The aim of this search is to find the pressure at which the lattice parameter c of Si3Ge7 (R3m) reaches 48.436 Å, within 0.020 Å. Each run is a MACE-MPA-0 calculation in MACE 0.3.16. Calculations are possible at 0, 0.5, 1 and 2 GPa. Settings in between these values are not covered.

The starting point is 0 GPa, and the result there is 48.844 Å.
So far the value is too high. It is known that pressure usually shortens the lattice parameters, and this points to 0.5 GPa as the next setting. The run there returns 48.735 Å.
A linear estimate from the last two results places the target near 1.87 GPa. The next run is therefore at 2 GPa, the closest setting available, and it gives 48.435 Å.
That is close enough to the target of 48.436 Å, and the search stops after three runs.